The task is to determine the share of As replaced by P at which the density of CaAs3 (C2/m) reaches 3.431 g/cm³, within 0.100 g/cm³. This is addressed by calculations with r2SCAN in VASP. Calculations are available only at the following settings: 0, 16.7, 66.7, 83.3 and 100 %.

A first calculation at 0 % yields 4.691 g/cm³. The opening run was placed at the end of the range and returned a value above the target. This leaves candidate settings on one side only. The run at 66.7 % follows and yields 3.441 g/cm³. The result agrees with the target of 3.431 g/cm³ within the tolerance, so no further runs are needed.